# Finding the share of Si replaced by Ge that gives Si5SnN8 (Pm) a target static permittivity

This workflow looks for the share of Si replaced by Ge that brings the static permittivity of Si5SnN8 (Pm) to 11.71, with a tolerance of 0.04. The calculations use PBEsol in the unnamed code. No run can be made at settings other than 0, 40, 60, 80 and 100 %.

At 60 %, the first calculation gives 11.55.

The result lies below the target. With only one run, the direction is not yet known, so the next run is placed at 0 %. It gives 9.66.

That step was in the wrong direction, so the next run is placed on the opposite side, at 100 %. It gives 11.84.

The runs at 60 % and 100 % bracket the target. A run at 80 %, which lies between them, gives 11.73.

This result is within the tolerance, so the search ends here.